For MoPBr (P-6m2), the question is which pressure gives a volume per atom of 16.995 Å³ within 0.060 Å³. It is answered with LDA calculations, run in CP2K 2026.2. For this question the available settings are 0, 1.5, 3 and 6 GPa. No other values can be computed.

Starting at 0 GPa, the calculation gives 17.635 Å³.

It is known that pressure lowers the volume per atom. As the value obtained so far is too high, the search moves to 3 GPa, and the result there is 17.015 Å³. This is within the tolerance of the target, so the search ends after two runs.